We search 9 crystals that contain gallium for one with an effective electron mass of 0.051 mₑ to within 0.010 mₑ, running PBE calculations in GPAW 26.7.0 one candidate at a time. From earlier calculations we already know the band gap of each candidate:

| candidate | band gap (eV) |
|---|---|
| Al5GaInAs7 (Cm) | 1.06 |
| Ca2GaCuSe4 (I-42m) | 0.79 |
| Ga2InBiO6 (R3) | 1.84 |
| AlGa3H12 (R-3m) | 0.76 |
| Ga3AlAs4 (Amm2) | 0.44 |
| LuAl2GaS6 (R3) | 1.76 |
| Ga3AsP2 (Cc) | 1.00 |
| AlGa2InS6 (Cm) | 0.91 |
| AlGaInN3 (P3m1) | 0.70 |

Earlier results give us a hint for crystals that contain gallium. Those whose band gap is larger mostly have an effective electron mass that is larger, so we pick candidates with that in mind.

The first candidate is Ca2GaCuSe4, with an effective electron mass of 0.186 mₑ.

That is too high, so the next candidate should have a smaller band gap: AlGaInN3, with 0.70 eV. It gives 0.117 mₑ.

We need to come down, so we try a smaller band gap: Ga3AlAs4 at 0.44 eV, which gives 0.030 mₑ.

After three runs, the search ends without a match. Judging by the results so far and the rule that guided the search, the crystal we want should have a band gap between 0.44 eV and 0.70 eV, but none of the untried candidates falls in that range. The closest result came from Ga3AlAs4, at 0.030 mₑ.